# Matching a prescribed formation energy within crystals that contain zirconium

This section identifies which of 13 crystals that contain zirconium has a formation energy of -1.64 eV/atom, within 0.08 eV/atom. The formation energy is calculated for one candidate at a time with PBE in GPAW 26.7.0. The candidates and their previously known mean atomic mass are as follows.

```
candidate      structure  mean atomic mass (u)
ZrSeO       half-Heusler                    62
ZrHfRe2Si2          Amm2                   116
Zr2GeSnO8          I-42m                    42
Zr2HfMoO8           Pmm2                    49
Zr2TiN3             P2/m                    45
Zr2HfVS8            C2/m                    56
BaZrAl2O6         P4/mmm                    38
ZrTiO4             I-4m2                    34
Zr2Hf2NbN5          C2/m                    70
Zr2TaC3            P-3m1                    67
ZrHf2C3             Cmcm                    81
ZrHfS4                Pc                    66
ZrTiPb2O6            R3m                    65
```

Among crystals that contain zirconium, a higher mean atomic mass has in earlier results mostly gone together with a higher formation energy, and the selection follows this relation.

The initial calculation, for Zr2TaC3, yields -0.88 eV/atom.

The value lies above the target. The search therefore moves to Zr2TiN3, with a lower mean atomic mass of 45 u, and obtains -1.69 eV/atom.

The result matches the target of -1.64 eV/atom within the tolerance, so this is the crystal that was looked for.